Finding the pressure that gives TlBiS2 (R-3m) a target lattice parameter c

The goal is the pressure that brings the lattice parameter c of TlBiS2 (R-3m) to 20.965 Å, within 0.040 Å. We calculate with LDA in ABINIT. A run is possible at 0, 2, 4 and 6 GPa, and at no setting in between or beyond.

We start at 0 GPa and obtain 21.267 Å.

So far the result is too high. Because pressure usually shortens the lattice parameters, the next run uses 4 GPa and obtains 20.663 Å.

The last two runs, joined by a straight line, point to about 2.0 GPa. The closest available setting, 2 GPa, gives 20.939 Å.

That matches the target of 20.965 Å within the tolerance, and the search ends after three runs.